Goal: among 11 crystals of space group I-4, find one whose minimum direct gap is 2.481 eV within 0.100 eV. Calculations use PBE in GPAW 26.7.0, one crystal at a time.

Earlier calculations provide the following values of formation energy for the candidates.

```
candidate   formation energy (eV/atom)
KGe2BiP4                        0.0530
AlInAg2Te4                     -0.3277
ZrSi4GeN8                      -0.7568
HfGe2SnO8                      -2.0168
ScZr2TaO8                      -3.2509
ZrHfGeSnO8                     -2.5052
MgHfCu2Te4                     -0.4202
BaSrHfSnO6                     -2.7570
Cu2HgSiS4                      -0.3844
CaTiSnPbO6                     -2.2150
ZrHfTiGeO8                     -2.8819
```

Earlier results show a trend for crystals of space group I-4. A higher formation energy usually comes with a smaller minimum direct gap. We choose candidates with this in mind.

The first candidate is ZrHfTiGeO8. Its minimum direct gap comes out as 3.449 eV.

This is too high, so we pick a crystal with a higher formation energy: CaTiSnPbO6, at -2.2150 eV/atom. It gives 2.484 eV.

That matches 2.481 eV. The search ends after two runs.